## Exercise: the biaxial strain in the (111) plane that gives ZnTe (zinc blende) a chosen band gap

At what biaxial strain in the (111) plane is the band gap of ZnTe (zinc blende) equal to 0.87 eV, within 0.01 eV? We answer with LDA runs in Elk. The structures had been relaxed beforehand with a different method, PBE. We may compute the crystal at -1, 0, +1 and +2 % and at no other setting.

We begin at +1 % and obtain 0.72 eV.

One run below the target fixes no direction, so a second is made at -1 %, giving 0.87 eV. This matches 0.87 eV within the tolerance, which ends the search.